For SiO2 (P1), which share of Si replaced by Ge brings the density to 1.911 g/cm³? We accept a result within 0.050 g/cm³. Calculations are done with PBEsol, using GPAW 26.7.0. Runs are possible only at 0, 25, 50, 75 and 100 %.

Starting at 100 % gives 2.946 g/cm³. The first run used the setting at one end of the range, and its value came out too high. Only settings on one side remain, so 50 % is next. It gives 2.536 g/cm³. The last step went the right way, but not far enough. So we go further, to 25 %. This gives 2.232 g/cm³. That moved toward the target but did not reach it. We continue to 0 %, which gives 1.913 g/cm³. This is within the tolerance. The search ends after four runs.